### Matching a required effective electron mass among crystals that contain scandium

The search covers 13 crystals that contain scandium for an effective electron mass of 0.534 mₑ ± 0.040 mₑ. Each candidate is calculated separately with r2SCAN in VASP 6.6.1. Before the calculations, each structure was relaxed with PBEsol. The table lists the band gap of every candidate, taken from earlier calculations.

| candidate | structure | band gap (eV) |
|---|---|---|
| LaScAl2O6 | I-42m | 3.5 |
| Lu2ScAlO6 | I4/m | 4.2 |
| YSc2InN4 | I-4m2 | 1.2 |
| ScNbPb2O6 | Amm2 | 3.0 |
| Sc6GaInN8 | C2/m | 1.0 |
| LaScS3 | P3m1 | 2.2 |
| ScBiSO2 | Cmcm | 1.9 |
| MgSc2O4 | R3m | 3.4 |
| ScIn2Cu3O6 | C2/m | 1.2 |
| Y2ScGaN4 | C2/m | 1.0 |
| ScGaInN3 | P3m1 | 2.1 |
| Sc2Al2InN5 | I4/mmm | 1.2 |
| YSc3In3N7 | R3m | 1.5 |

In earlier results for crystals that contain scandium, the band gap and the effective electron mass mostly rise together. A candidate with a larger band gap is therefore expected to have a larger effective electron mass.

First run: Sc6GaInN8, giving 0.329 mₑ.

The value is too low. YSc2InN4, whose band gap is larger at 1.2 eV, gives 0.332 mₑ.

ScBiSO2 follows, chosen for its larger band gap of 1.9 eV. Result: 0.570 mₑ.

This is close enough to 0.534 mₑ. The crystal sought has been found after three runs.